Finding the uniaxial strain along z that gives Os (hcp) a chosen shortest interatomic distance

For Os (hcp), I searched for the uniaxial strain along z that gives a shortest interatomic distance of 2.669 Å within 0.004 Å, using calculations with PBE in the unnamed plane-wave code. I could only run the calculations at -3, -2.5, -2, -1.5, -1, -0.5, 0, +0.5, +1.5, +2, +2.5 and +3 %.

My first run, at 0 %, gave 2.693 Å.

Because stretching a crystal usually moves its atoms apart, and my value was too high, I tried −1 % next and obtained 2.676 Å.

A straight line through the last two runs reaches the target at about −1.41 %. The nearest setting I could use was −1.5 %, and it gave 2.667 Å.

That is close enough to the target of 2.669 Å, and the search ended after three runs.